The search concerns Al2Ru (Fddd): which biaxial strain in the (001) plane gives a volume per atom of 13.522 Å³, within 0.030 Å³? It is carried out with r2SCAN in the unnamed plane-wave code. Only the settings -3, -2, -1 and 0 % can be used for runs.

The first run is made at 0 %. Result: 13.744 Å³. The value so far is too high. Since stretching a crystal usually gives it more volume, -2 % was run next. It gave 13.330 Å³.

A straight line through the last two runs reaches the target at about -1.1 %. The nearest available setting, -1 %, gives 13.536 Å³. This is close enough to the target. The search was completed in three runs.